# Biaxial strain in the (110) plane required for a target volume per atom in BaAg2O2 (I4_1/amd)

This entry documents a search for the biaxial strain in the (110) plane at which BaAg2O2 (I4_1/amd) attains a volume per atom of 19.468 Å³ (tolerance 0.010 Å³), using PW91 in SIESTA. Results exist for the settings -0.5, 0, +0.5 and +1 % only. Intermediate settings were not computed.

The first run, at 0 %, gives 19.374 Å³.

As stretching a crystal usually gives it more volume, and the value obtained so far was too low, the search continued with +1 %. The result was 19.492 Å³.

The results at 0 % and +1 % bracket the target. A run at the intermediate setting +0.5 % gives 19.433 Å³.

The closest result, 19.492 Å³, was obtained with +1 %, but it is not within the tolerance. Neither is the result of the neighbouring setting. The two settings, +0.5 % and +1 %, give values on either side of 19.468 Å³, and a linear estimate places the target at approximately +0.80 %.

The table below summarises the runs described above, listed in the sequence in which they were made.

<table>
<tr><th>strain (%)</th><th>volume per atom (Å³)</th></tr>
<tr><td>0</td><td>19.374</td></tr>
<tr><td>1</td><td>19.492</td></tr>
<tr><td>0.5</td><td>19.433</td></tr>
</table>